# Tuning the transverse strain of SrCuO2 (P4/mmm) by strain along [001] under uniaxial stress

Goal: find the strain along [001] under uniaxial stress at which the transverse strain of SrCuO2 (P4/mmm) reaches 0.163 %, within 0.020 %. Calculated with HSE06 in the unnamed code. We can compute at -1.5, -0.75, +0.75 and +1.5 % and at no other settings.

First calculation at +0.75 % gives -0.082 %. -1.5 % is next, because a crystal that is stretched in one direction usually shrinks across it and the value so far is too low. It gives 0.173 %. This is within the tolerance of the target. The search ends.